### Candidates for a target maximum zone-centre phonon frequency without LO shift among crystals of space group Fd-3m

Which of 10 crystals of space group Fd-3m has a maximum zone-centre phonon frequency without LO shift of 688.1 cm⁻¹ within 20.0 cm⁻¹? Candidates are calculated one at a time with MACE-MPA-0 in MACE 0.3.16. Bulk modulus for each candidate, from earlier calculations:

| candidate | bulk modulus (GPa) |
|---|---|
| Ta2Hg2O7 | 151.0 |
| SnS2 | 41.6 |
| In3O4 | 110.2 |
| KRu2S6 | 44.1 |
| Lu2Si2O7 | 224.0 |
| Lu2Hf2O7 | 193.4 |
| AuO2 | 98.9 |
| Hf3N4 | 200.2 |
| In3Te4 | 39.4 |
| CdNiO2 | 173.6 |

The choice of candidate follows a trend seen in earlier results for crystals of space group Fd-3m. There, a higher bulk modulus mostly comes with a higher maximum zone-centre phonon frequency without LO shift.

1. CdNiO2 is calculated first. Its maximum zone-centre phonon frequency without LO shift is 497.5 cm⁻¹.
2. To raise the value, a crystal with a higher bulk modulus is taken: Lu2Si2O7, at 224.0 GPa. Its result is 794.2 cm⁻¹.
3. By a linear estimate from the last two results, the target lies at a bulk modulus near 206.0 GPa. Hf3N4, at 200.2 GPa, is the closest remaining candidate and gives 691.4 cm⁻¹.

This crystal meets the target of 688.1 cm⁻¹ within tolerance. The search ends after three runs.